The objective was an in-plane stress of −6.960 GPa (tolerance 1.000 GPa) for Nb3WO8 (Cmmm), adjusted through the biaxial strain in the (010) plane. Runs were done in VASP with r2SCAN. No runs could be made outside the settings -2, -1, +1 and +2 %.

The starting point was +2 %. The result was 11.232 GPa.

The last result was too high. The next setting, −1 %, was chosen on the side indicated by the fact that more stretching needs more tensile stress. It gave −6.618 GPa.

The result met the target of −6.960 GPa within the tolerance, so no further runs were made.